Among 16 crystals of space group P4mm that contain oxygen, which one comes to a maximum zone-centre phonon frequency without LO shift of 754.27 cm⁻¹, within 10.00 cm⁻¹? To find out, r2SCAN calculations are run in the unnamed plane-wave code, one crystal at a time.

The table below collects the volume per atom for every candidate, as found in earlier calculations.

| candidate | volume per atom (Å³) |
|---|---|
| Ba2ZrTiO6 | 14.0 |
| HfTiPb2O6 | 13.6 |
| MgTiO3 | 12.4 |
| ReMoO6 | 13.5 |
| CaTiO3 | 11.7 |
| RbNbO3 | 16.2 |
| SrHf2PbO6 | 14.1 |
| SrTi2PbO6 | 12.2 |
| Ba2HfTiO6 | 13.8 |
| CoAsO3 | 10.3 |
| CoSbO3 | 10.9 |
| CsNbO3 | 18.1 |
| Mg2ZnCdO4 | 10.6 |
| NaNbO3 | 12.5 |
| CaTi2PbO6 | 12.3 |
| Mg2ZnHgO4 | 11.2 |

The choice is guided by a trend seen earlier for crystals of space group P4mm that contain oxygen. Those with a larger volume per atom mostly show a higher maximum zone-centre phonon frequency without LO shift. The search begins with NaNbO3, whose maximum zone-centre phonon frequency without LO shift is 674.59 cm⁻¹. That is below the target, so the next candidate has a larger volume per atom: SrHf2PbO6, at 14.1 Å³. It gives 768.80 cm⁻¹. Above the target. Next is Ba2HfTiO6, with a volume per atom of 13.8 Å³, which is smaller. The calculation gives 761.37 cm⁻¹. This crystal is the one that was looked for, so the search stops here.